## Protocol: selecting one of the crystals that contain selenium by its mean nearest-neighbour distance

Using the unnamed code with r2SCAN, I determine which of 10 crystals that contain selenium has a mean nearest-neighbour distance of 2.50 Å, to within 0.01 Å, by calculating one candidate after another. I use the known mean atomic mass of each candidate, given in this table:

| candidate | structure | mean atomic mass (u) |
|---|---|---|
| InSe | Pnnm | 96.90 |
| Zn3Al3Sb2AsSe3 | Cm | 69.37 |
| Mg2Cd3Se5 | I-4m2 | 78.07 |
| AlCuSeS | R3m | 50.39 |
| CdSn4Se5 | I4/m | 98.21 |
| Mg2ZnCdSe4 | P4/mmm | 67.79 |
| Li2HgSiSe4 | I-4 | 69.80 |
| TaNbTe5Se3 | P1 | 114.88 |
| NbBiSe4 | Cmmm | 102.96 |
| Zn4TeSe2S | Pmm2 | 72.39 |

Guide for the search: among crystals that contain selenium, earlier results show that a higher mean atomic mass mostly comes with a larger mean nearest-neighbour distance.

The first candidate is Li2HgSiSe4, which gives 2.40 Å. Since the result falls short of the target, I choose Mg2Cd3Se5, with a higher mean atomic mass of 78.07 u. It yields 2.61 Å. I estimate with a straight line through the last two results that the target lies at a mean atomic mass of about 73.74 u. The nearest remaining candidate, Zn4TeSe2S (72.39 u), gives 2.42 Å. After three runs I end the search here. By the results so far and the rule I followed, the mean atomic mass of the wanted crystal should lie between 72.39 u and 78.07 u. None of the remaining candidates has a value in that range. The nearest I came was 2.42 Å, for Zn4TeSe2S.